# Which of the crystals of three elements meets the minimum direct gap requirement

The task is to find which of 12 crystals of three elements has a minimum direct gap of 2.58 eV, within 0.09 eV. We calculate the minimum direct gap one candidate at a time with TPSS in VASP. Before these runs, PBEsol relaxes each crystal structure.

We have the mean atomic mass for all candidates in advance, as listed here.

```
candidate         mean atomic mass (u)
InAg7O4 (P2/m)                      78
NbSbO4 (P2_1/c)                     46
Cd4Te3Se (R3m)                     114
Ca4As2O (I4/mmm)                    47
Li3BiO4 (Pmn2_1)                    37
Mg5Cd3S8 (P-42m)                    45
In2TeS (Pmn2_1)                     97
CaZn2P2 (P-3m1)                     47
AlIn3As4 (R3m)                      84
Cd3HgTe4 (P-4m2)                   131
CdHgS2 (R3m)                        94
SiGeO4 (I-4)                        27
```

The choice draws on earlier results for crystals of three elements: where the mean atomic mass is higher, the minimum direct gap is mostly smaller.

The first candidate is Ca4As2O, with a minimum direct gap of 1.48 eV.

Too low. The next choice is SiGeO4, with a lower mean atomic mass of 27 u, and it returns 5.18 eV.

Above target. Next comes NbSbO4, with a higher mean atomic mass (46 u), and the result is 2.10 eV.

A linear estimate places the target at about 43 u in mean atomic mass, so we run Mg5Cd3S8, whose mean atomic mass of 45 u is nearest. The result is 2.62 eV.

This crystal meets the target of 2.58 eV, so the search ends after four runs.